For Mg2SiO4 (Pnma), a minimum direct gap of 5.65 eV is wanted, within 0.01 eV. The pressure that gives it is found from r2SCAN calculations in VASP. A separate method, PBEsol, was used earlier to relax the structures. The runs are limited to 0, 1.5, 3, 4.5 and 6 GPa.

At 0 GPa, a first value of 5.57 eV is obtained. Too low a value was returned by the first run. That run had been made at an extreme setting. For this reason the remaining candidates all lie on one side, and 3 GPa is taken next. The result is 5.72 eV. The target is placed at about 1.6 GPa by a straight line through the last two runs. The run at 1.5 GPa, the nearest setting, gives 5.65 eV. The result is close enough to 5.65 eV, and the search is complete.